### Matching a required effective electron mass within crystals that contain tin

Goal: among 14 crystals that contain tin, find one with an effective electron mass of 0.293 mₑ within 0.010 mₑ. The effective electron mass is computed with r2SCAN in the unnamed code for one candidate after another. Structural relaxation was done separately, with PBE, before the calculations reported here.

Earlier calculations give the band gap for each candidate, as follows.

| candidate | band gap (eV) |
|---|---|
| Ge2SnN4 (R3m) | 1.081 |
| SiGe4SnN8 (R3m) | 1.823 |
| ZnSnO3 (C2/m) | 2.097 |
| GeSn2Te2Se (P3m1) | 0.503 |
| Mg3ZnSn2O8 (Pm) | 2.900 |
| SnC (R3m) | 0.906 |
| HfGe2SnO8 (Cm) | 2.740 |
| Sn3N4 (P6_3/m) | 0.297 |
| Ba2ZrSnO6 (P4/mmm) | 2.665 |
| SnCO4 (P2_1) | 2.134 |
| Na2CoSnO4 (C2/m) | 1.139 |
| SnPb6Se7 (I4/mmm) | 0.391 |
| HfGeSn4N8 (Pm) | 0.752 |
| Si7Ge8Sn (Cm) | 0.595 |

Earlier results for crystals that contain tin show that those with a larger band gap mostly have a larger effective electron mass. I used this to guide the choice.

1. First run: Ba2ZrSnO6, giving 0.318 mₑ.
2. Since the result is above the target, I picked a crystal with a smaller band gap: SnCO4, at 2.134 eV. It gives 0.488 mₑ.
3. This is against the rule of thumb: SnCO4 lies further from the target than before. Other factors besides band gap play a part, so I keep searching. Since the result is above the target, I picked a crystal with a smaller band gap: Si7Ge8Sn, at 0.595 eV. It gives 0.286 mₑ.

The result meets the target value 0.293 mₑ, so this is the crystal I was looking for.